Screening crystals of space group R3 for a chosen longitudinal speed of sound

The question in this part is which of 13 crystals of space group R3 has a longitudinal speed of sound of 5.98 km/s, within 0.10 km/s, where the longitudinal speed of sound is calculated for one candidate at a time with MACE-MPA-0 in MACE.

From earlier calculations, the mean nearest-neighbour distance is available for every candidate, as shown in the following table.

```
candidate     mean nearest-neighbour distance (Å)
GaFe3O6                                     1.987
CsNiP3O9                                    1.679
Li2TaAsO6                                   1.906
ScAlGaBiO6                                  1.998
MgBe4Au3                                    2.434
TiRu2BiO6                                   2.040
ZnIn2SnO6                                   2.077
AlCo4Ge3                                    2.371
VAl3O6                                      1.890
Pd3RuSi3Ge                                  2.507
Li2VBiO6                                    1.946
Sc2Al3In3O12                                1.971
Mg2HfSiO6                                   1.896
```

For crystals of space group R3, earlier results indicate that a larger mean nearest-neighbour distance usually goes together with a lower longitudinal speed of sound. This helped in deciding which candidate to try. I started with Mg2HfSiO6, and its longitudinal speed of sound comes out as 6.83 km/s. This is too high, so the next candidate should have a larger mean nearest-neighbour distance: TiRu2BiO6, with a mean nearest-neighbour distance of 2.040 Å, which gives 5.26 km/s. According to a straight line through the last two results, a mean nearest-neighbour distance of about 1.974 Å should meet the target. The closest of the remaining crystals is Sc2Al3In3O12, with 1.971 Å, which gives 7.28 km/s. The last two results give a straight line that reaches the target at a mean nearest-neighbour distance of roughly 2.015 Å, and ScAlGaBiO6, whose mean nearest-neighbour distance of 1.998 Å is nearest among those left, gives 5.92 km/s. This is close enough to the target of 5.98 km/s, so this crystal is the one that was sought, found after four runs.